# Finding a target band gap among crystals of space group R-3

This entry searches 8 crystals of space group R-3 for a band gap of 1.293 eV, within 0.100 eV. Each candidate is calculated in turn with PW91 in ABINIT. Before these calculations, each structure had been relaxed with PBEsol.

Each candidate is listed below with its mean atomic mass, which is already known.

```
candidate,mean atomic mass (u)
Li8HfO6,22.0
LiBiO3,52.8
LiNbO3,29.6
KSbO3,41.8
LiTaO3,47.2
MgCdC2O6,25.7
Li8PbO6,23.9
CaMgC2O6,18.4
```

Within crystals of space group R-3, the band gap is mostly smaller where the mean atomic mass is higher. Earlier results show this trend. It guides which candidate comes next.

First candidate: Li8HfO6, with a band gap of 5.532 eV.

Above the target. The search turns to LiBiO3, whose mean atomic mass is 52.8 u, a higher value. Its result is 1.252 eV.

This crystal is the match. The search took two runs.